The question is what biaxial strain in the (001) plane brings the mean nearest-neighbour distance of Ni3PtSiGe3 (Pm) to 2.3529 Å, give or take 0.0010 Å. It is settled by PBEsol calculations in VASP. The available settings are -1.6, -0.8, 0, +0.8 and +1.6 %, and no others.

The search begins at +0.8 %, which gives 2.3577 Å.

So far the result is too high. It is known that stretching a crystal usually moves its atoms apart. The search therefore moves to 0 %, which gives 2.3528 Å.

0 % is the answer, with 2.3528 Å. In total the search used two runs.